I looked for the share of Y replaced by Sc at which the transverse speed of sound of YCu (CsCl type) hits 2.72 km/s (tolerance 0.02 km/s), using PET-OMAD-S in UPET 0.3.1. Runs are only available at 0, 25, 50, 75 and 100 %.

At 75 % the result is 2.59 km/s. Too low. With one point the direction is unclear, so a second run at 50 % gives 2.49 km/s.

Wrong way. Going to the other side, 100 % gives 2.73 km/s. That meets the target of 2.72 km/s within the tolerance, so no further runs are needed. An interpolation between the runs puts exactly 2.72 km/s at about 98.2 %.